### Matching a required electronic permittivity within crystals of space group R3m

For 10 crystals of space group R3m I look for an electronic permittivity of 6.529, allowing 0.100. The electronic permittivity is calculated in VASP with PBEsol, one candidate after another.

The following table collects the band gaps of the candidates, taken from earlier calculations.

| candidate | band gap (eV) |
|---|---|
| SiSnC2 | 0.9 |
| LiCNO | 4.7 |
| ZnBeS2 | 2.7 |
| AlSbO3 | 2.9 |
| KLaBrN | 2.0 |
| YAlN2 | 1.8 |
| Zn2SeS | 1.4 |
| ZrSiGe4N8 | 1.8 |
| SrZrO3 | 3.5 |
| ZrHfPb2O6 | 3.0 |

Among crystals of space group R3m, a larger band gap has mostly gone with a lower electronic permittivity in earlier results. I let this guide which candidate to try. A first calculation, for ZnBeS2, gives an electronic permittivity of 5.711. Too low. I therefore pick KLaBrN, whose band gap is smaller at 2.0 eV, and obtain 4.919. This goes against the rule: KLaBrN lies further from the target than before. So band gap alone does not settle the matter, and I continue. To bring the value up I take SiSnC2, whose band gap of 0.9 eV is smaller. It yields 8.349. A linear estimate from the last two results places the target near a band gap of 1.5 eV. The closest remaining candidate is Zn2SeS (1.4 eV). It gives 6.725. To bring the value down I take YAlN2, whose band gap of 1.8 eV is larger. It yields 6.548. This crystal fits 6.529, and it ends the search after five runs.